The aim is to find, among 12 crystals that contain germanium, one with an elastic constant C12 of 36 GPa to within 5 GPa. I compute the elastic constant C12 for one candidate at a time using AM05 in VASP. From earlier calculations, I have the following values of mean nearest-neighbour distance for the candidates.

```
candidate         structure  mean nearest-neighbour distance (Å)
TiPdGe         half-Heusler                                 2.55
SiGe                   R-3m                                 2.40
SiGe            zinc blende                                 2.41
GeSn            zinc blende                                 2.66
ZrPdGe         half-Heusler                                 2.64
CsGeI3     cubic perovskite                                 3.21
LiPd2Ge             Heusler                                 2.59
InGe            zinc blende                                 2.66
RuGe              CsCl type                                 2.60
Mg2Ge          antifluorite                                 2.76
HfGeO4                I-4m2                                 1.94
HfPdGe         half-Heusler                                 2.62
```

In earlier results for crystals that contain germanium, candidates with a larger mean nearest-neighbour distance mostly showed a lower elastic constant C12. I choose the next candidate accordingly. I begin with TiPdGe and find an elastic constant C12 of 127 GPa. With the result above the target, I move to Mg2Ge, whose mean nearest-neighbour distance of 2.76 Å is larger. The calculation gives 23 GPa. Too low. A crystal with a smaller mean nearest-neighbour distance comes next, namely GeSn at 2.66 Å, which gives 36 GPa. The value agrees with 36 GPa within the tolerance, so this crystal is the answer to the search.